# Reaching a set volume per atom in CaO (rock salt) by changing the pressure

The question is at which pressure the volume per atom of CaO (rock salt) reaches 12.43 Å³, within 0.09 Å³. We answer it with PBE+D3 calculations in SIESTA. Any run has to use one of 0, 5, 10, 15 and 20 GPa. Settings in between are not available.

The first calculation is at 0 GPa, and it gives 13.87 Å³. The value so far is too high. Since pressure lowers the volume per atom, the next setting to try is 10 GPa, and it gives 12.86 Å³. Fit a straight line to the last two results and the target lands at roughly 14.3 GPa. At 15 GPa, the nearest setting, we get 12.46 Å³. That lands within the tolerance around the target 12.43 Å³, and we stop.

The table below lists every run described above, in the order they were made.

```
pressure (GPa),volume per atom (Å³)
0,13.87
10,12.86
15,12.46
```